# Notes on pressure and the target maximum zone-centre phonon frequency without LO shift of Si3N4 (P6_3/m)

Target: a maximum zone-centre phonon frequency without LO shift of 1085 cm⁻¹ for Si3N4 (P6_3/m), within 3 cm⁻¹. To get there, the pressure is changed and each run is calculated in SevenNet 0.13.0 with SevenNet-l3i5. Runs can be done only at 0, 5, 10 and 15 GPa.

Starting at 0 GPa, the calculation gives 1017 cm⁻¹. With the first run at the end of the range and the result too low, the search can only go one way. 5 GPa comes next and gives 1042 cm⁻¹. On a linear estimate the target lies at about 13.6 GPa. The closest setting that can be run is 15 GPa: 1086 cm⁻¹. Close enough to 1085 cm⁻¹. Stopped after three runs.